Finding the share of Zn replaced by Cd at which Zn4TeSe2S (P-42m) reaches a target volume per atom

Calculations with PBEsol in VASP are used to determine the share of Zn replaced by Cd at which the volume per atom of Zn4TeSe2S (P-42m) equals 28.651 Å³, within a tolerance of 0.300 Å³. The setup permits calculations at 0, 25, 50, 75 and 100 %, and no other values can be chosen.

A first calculation is made at 50 %. The result is 25.686 Å³. Too low so far. To find out which way the value moves, we try 25 % and obtain 24.266 Å³. The value moved away from the target. The search therefore turns to 75 %, on the other side, which gives 27.172 Å³. Since the previous step did not go far enough, the search continues at 100 %, with the result 28.741 Å³. The result falls within the tolerance, and the search stops after four runs.